# Search over biaxial strain in its plane for a set band gap of Ga2SeS (single layer)

The question is which biaxial strain in its plane brings the band gap of Ga2SeS (single layer) to 1.829 eV, within 0.030 eV. Calculations with PBE in FLEUR MaX-R8.1 answer it. Runs are possible only at 0, +1, +2 and +3 %.

The search starts at 0 %. The result is 2.038 eV.
The first setting lay at the edge of the range. The resulting value was too high. The search could only continue in one direction. It continued with +1 %. The value there is 1.841 eV.
This meets the target of 1.829 eV within the tolerance. The search stops after two runs.